# Tuning the density of W2MoO9 (Cmmm) through the biaxial strain in the (001) plane

At which biaxial strain in the (001) plane does the density of W2MoO9 (Cmmm) reach 5.02 g/cm³, within 0.02 g/cm³? Calculations with SevenNet-l3i5 in SevenNet should answer this. The available settings are 0, +1.2, +2.4 and +3.6 %, and no others.

A first run at 0 % comes out at 5.38 g/cm³. The value so far is too high. Since stretching a crystal usually lowers its density, the next setting to try is +1.2 %. It gives 5.26 g/cm³. A linear estimate from the last two points puts the target near +3.6 %. We run the closest available setting, +3.6 %, and get 5.03 g/cm³. So the setting is +3.6 %, giving 5.03 g/cm³ against a target of 5.02 g/cm³. In total the search took three runs.